This memo sets out a search among 10 films with (10-10) faces for a maximum atomic spin moment of 3.864 μB within 0.100 μB, calculating one candidate at a time with PBE in VASP.

For each candidate, the mean nearest-neighbour distance from previous calculations is tabulated below.

```
candidate	crystal structure	film	mean nearest-neighbour distance (Å)
CrSb(10-10)	–	10 Å, Sb at the surface	2.727
CoRh(10-10)	NiAs type	4.6 Å	2.476
CoIr(10-10)	NiAs type	6.9 Å	2.546
FeNi(10-10)	R-3m	5.1 Å	2.449
MnNiTe2(10-10)	P-3m1	3.5 Å	2.678
Mn3Bi2As(10-10)	–	11 Å, As at the surface	2.743
Al2Ru(10-10)	–	7 Å, Ru at the surface	2.566
MnTe(10-10)	NiAs type	3.7 Å	2.829
MnCrSe2(10-10)	P-3m1	9.9 Å	2.609
Hf2CrN3(10-10)	P-3m1	5.5 Å	2.014
```

Past results for films with (10-10) faces suggest that a larger mean nearest-neighbour distance mostly means a larger maximum atomic spin moment, and this is used to guide the search. The first candidate is CoIr(10-10), with a maximum atomic spin moment of 1.836 μB. This is below the target, so a crystal with a larger mean nearest-neighbour distance was chosen next: MnTe(10-10), whose mean nearest-neighbour distance is 2.829 Å. It gives 3.880 μB. This crystal meets the requirement, and no further candidates need checking.